The target is a band gap of 9.50 eV, with a tolerance of 0.30 eV. We compute candidates from 13 crystals of space group Pnma one after the other, using HSE06@PBE in GPAW. The structures come from a prior relaxation with PBE. The mean atomic mass is already known for every candidate. The table lists it:

```
candidate  mean atomic mass (u)
SrSnSe3                      89
HfO2                         70
MgSiO3                       20
CaF2                         26
LiTaO3                       47
Sr2Si                        68
SrHfO3                       63
ZrO2                         41
ZnSO4                        27
NbAsO5                       35
HfPbS3                       96
HfTeO5                       55
BeAl2O4                      18
```

Among crystals of space group Pnma, a higher mean atomic mass has mostly gone together with a smaller band gap in earlier results, and the search makes use of this.

Candidate one is SrHfO3, which yields 5.97 eV. Since the result is too low, we go to a lower mean atomic mass: CaF2, at 26 u, gives 9.61 eV. The value meets the target of 9.50 eV within the tolerance, so this crystal is the one we want.